At which biaxial strain in the (100) plane does the minimum direct gap of Ba4ZrTiSn2O12 (I4/mmm) come to 1.938 eV, to within 0.030 eV? Calculations with PBEsol in VASP are used to answer this. Calculations are available only at the following settings: -1, 0, +1 and +2 %.

The initial setting is 0 %, and the corresponding result is 2.141 eV.
The result lies above the target. To establish the direction of the trend, a second run is performed at +1 %, with the result 1.953 eV.
This value meets the target of 1.938 eV within the tolerance, which concludes the search.